PBEsol calculations in the unnamed plane-wave code are run on 14 crystals that contain sulfur, one at a time, until one shows a band gap of 0.43 eV within 0.10 eV.

Known values of mean atomic mass for all candidates:

| candidate | mean atomic mass (u) |
|---|---|
| Cu2HgSnTeSeS2 (Cm) | 89.64 |
| SrCu2S2 (I4/mmm) | 55.77 |
| InBiS2 (P2_1/m) | 96.98 |
| Zn2SeS (P4/mmm) | 60.45 |
| Ag8SO3 (F-43m) | 78.58 |
| GeS2 (rutile) | 45.58 |
| HfSO (P2_13) | 75.52 |
| Sc2CuAgS4 (I-42m) | 48.70 |
| LiAl2AgS4 (I-4) | 37.13 |
| BeCd3S4 (I-42m) | 59.31 |
| AlCuS2 (I-42d) | 38.66 |
| CaMgAlAgS4 (I-4) | 40.93 |
| Mg2SeS (P-4m2) | 39.91 |
| MgCd3Se2S2 (P3m1) | 72.95 |

Earlier calculations on crystals that contain sulfur show mean atomic masses and band gaps mostly moving in opposite directions: a higher mean atomic mass tends to come with a smaller band gap. The search relies on this.

The search starts with CaMgAlAgS4, which yields 2.15 eV. To bring the value down, the next choice has a higher mean atomic mass: MgCd3Se2S2, with 72.95 u, giving 0.85 eV. By a linear estimate, the target corresponds to a mean atomic mass of about 83.29 u. The next candidate is Ag8SO3, nearest at 78.58 u, which gives 0.36 eV. The result meets the target, so this crystal ends the search.